I look among 10 crystals that contain magnesium for one with a minimum direct gap of 2.303 eV within 0.100 eV, calculating each candidate in turn with LDA in GPAW 26.7.0. The calculations start from structures previously relaxed with PBE+D3(BJ). For all candidates, the mean atomic mass is known in advance:

| candidate | mean atomic mass (u) |
|---|---|
| MgI2 (CdI2 type) | 92.7 |
| MgZnCl4 (C2/m) | 38.6 |
| MgSnO2 (Imma) | 43.8 |
| Mg2ZnCl6 (C2/m) | 36.3 |
| MgHgI4 (P2_1/m) | 122.1 |
| MgPbO2 (P4mm) | 65.9 |
| MgSn5O6 (P4mm) | 59.5 |
| MgZnO2 (Pmma) | 30.4 |
| MgB2I8 (P-3m1) | 96.5 |
| Mg2SiSe6S (R3) | 58.3 |

In earlier results for crystals that contain magnesium, the minimum direct gap mostly falls as the mean atomic mass rises, so a higher mean atomic mass points to a smaller minimum direct gap. I picked candidates on that basis. I start with MgSnO2, whose minimum direct gap comes out at 1.750 eV. The result is too low. I move to a lower mean atomic mass and try MgZnO2 (30.4 u), which gives 2.330 eV. So this crystal is the one I was looking for, found after two runs.